The task is to find the share of Si replaced by Ge at which WSi2 (I4/mmm) has a density of 11.378 g/cm³, within 0.100 g/cm³. I use PET-OMAD-S calculations in UPET 0.3.1 for it. The available runs cover 0, 12.5, 62.5, 87.5 and 100 %, with nothing in between.

My first run is at 100 %. It gives 12.224 g/cm³. The first run was made at an extreme of the available settings, and the value obtained was too high. Only the settings on one side therefore remain, and 87.5 % is taken next. It gives 11.962 g/cm³.

The linear estimate from the last two runs puts the target at about 60 %. At 62.5 %, the closest setting I can use, the value is 11.421 g/cm³. That result is close enough to 11.378 g/cm³, and the search ends after three runs.